This protocol describes a search through 8 crystals of space group C2/m for a maximum zone-centre phonon frequency without LO shift of 839 cm⁻¹, within 10 cm⁻¹. The candidates are calculated one by one with MACE at the MACE-MPA-0 level.

The following table gives, for each candidate, the mean nearest-neighbour distance as found in earlier calculations.

```
candidate  mean nearest-neighbour distance (Å)
NbW4Mo                                  2.7623
Al3InO6                                 1.8443
Y3Sc2InN6                               2.3123
Mg4ZnO5                                 2.1255
TiNb3O8                                 2.0247
Zr4HfN5                                 2.2663
Ta5Cr2WN8                               2.1542
Ta2Zn2O7                                1.9078
```

Earlier results for crystals of space group C2/m show that those with a larger mean nearest-neighbour distance mostly have a lower maximum zone-centre phonon frequency without LO shift. This guides the choice of the next candidate.

1. The first calculation, for TiNb3O8, gives 546 cm⁻¹.
2. The result is below the target. We therefore choose a candidate with a smaller mean nearest-neighbour distance, namely Al3InO6 (1.8443 Å), and obtain 832 cm⁻¹.

This value matches the target of 839 cm⁻¹, so the crystal is the one sought, and we stop here.